At which biaxial strain in the (0001) plane does the density of states near the Fermi level of Pt6RhIr (P-6m2) come to 1.73 states/eV per atom, within 0.02 states/eV per atom? This is found out here by a series of calculations with rev-vdW-DF2, carried out in VASP. The crystal structures used here had been relaxed beforehand with a different method, r2SCAN. The choice of settings is limited, since a run can be set up only at -3.6, -2.4, -1.2 and 0 %.

The search is started at -2.4 %, where 1.63 states/eV per atom is obtained. Here the result lies too low. To find out which way to go, a second run is needed, and it is made at -3.6 %. A value of 1.55 states/eV per atom is obtained. A straight line through the last two runs reaches the target at about -0.9 %. The nearest setting available is -1.2 %, where 1.74 states/eV per atom is obtained. The target is therefore met within the tolerance, and the search ends here after three runs.